Finding the biaxial strain in the (010) plane that gives Al3InAs4 (Amm2) a wanted volume per atom

At which biaxial strain in the (010) plane does the volume per atom of Al3InAs4 (Amm2) reach 23.83 Å³, within 0.02 Å³? This is answered with r2SCAN calculations in the unnamed plane-wave code. The calculations are limited to -1.5, -1, -0.5 and 0 %, and no other settings are possible.

The first run, at 0 %, gives 24.17 Å³.

Current value: too high. Because stretching a crystal usually gives it more volume, the search moves toward -0.5 %. Result: 24.00 Å³.

A linear estimate through the two latest runs points to about -1.00 %. Taking the nearest setting, -1 %, we obtain 23.84 Å³.

With this, the target 23.83 Å³ is met within the tolerance. The search is complete.